Finding the biaxial strain in the (10-10) plane that gives Re (hcp) a chosen volume per atom

For Re (hcp), the volume per atom should reach 15.06 Å³, within 0.05 Å³. The task is to find the biaxial strain in the (10-10) plane at which this happens. Each run is a PBEsol calculation in VASP 6.6.1. The calculations can only be done at -3, -1.5, 0, +1.5 and +3 %.

The first calculation is at 0 %. The result is 14.56 Å³. So far the result is too low. Since stretching a crystal usually gives it more volume, the next setting should be +1.5 %. The run with +1.5 % gives 14.82 Å³. I drew a straight line through the last two results. It meets the target at about +2.9 %. The nearest setting is +3 %, which gives 15.09 Å³. This value is close enough to 15.06 Å³. No further runs are needed.